We wanted to find the strain along [0001] under uniaxial stress at which the uniaxial stress of SiGeSn (P3m1) came to 1.4 GPa, within 0.3 GPa, and answered this with PBE calculations in GPAW. The available settings were -2.4, -1.2, +1.2 and +2.4 %, and no calculations were made between or beyond them.

Starting at −2.4 %, we found −2.8 GPa.

Given a value that was too low, and given that more stretching needs more tensile stress, the search moved to +1.2 %. The calculation returned 1.3 GPa. This fell within the tolerance, so the search was complete after two runs.